Exercise: screening crystals of space group Cmc2_1 by minimum direct gap

Which of 9 crystals of space group Cmc2_1 has a minimum direct gap of 2.69 eV, within 0.10 eV? The minimum direct gap is calculated with PBEsol in Quantum ESPRESSO, one candidate at a time. The atomic positions and cell shapes come from an earlier relaxation with PBE. The following table gives the known mean atomic mass of each candidate.

```
candidate  mean atomic mass (u)
CaMgF4                     23.4
Si2N2O                     20.0
SiSb2O5                    44.0
Al2InN3                    35.1
Al2InP3                    43.6
SiAs2O5                    32.2
Bi2SiO5                    65.8
SrMgH4                     19.3
Al2InAs3                   65.6
```

For crystals of space group Cmc2_1, earlier results suggest that the minimum direct gap tends to be smaller when the mean atomic mass is higher. We let this guide the search. For the first candidate, CaMgF4, we obtain a minimum direct gap of 6.59 eV. This is too high, so we turn to a crystal with a higher mean atomic mass: Al2InAs3, with 65.6 u. It gives 0.89 eV. Since the value is too low, we look for a lower mean atomic mass. SiSb2O5, at 44.0 u, gives 2.60 eV. This is the crystal we were looking for, so the search ends after three runs.